**Finding the pressure that gives Al2PN (P3m1) the wanted lattice parameter c**

Goal: the pressure that brings the lattice parameter c of Al2PN (P3m1) to 5.80 Å, within 0.01 Å. Each run is a calculation with PET-OMat-S in UPET. Runs are possible only at the following settings: 0, 5, 10 and 15 GPa.

I start at 5 GPa, which gives 5.76 Å.

So far the result is too low. It is known that pressure usually shortens the lattice parameters. That points to 0 GPa as the next setting, and it gives 5.80 Å.

With this result inside the tolerance, the search is complete after two runs.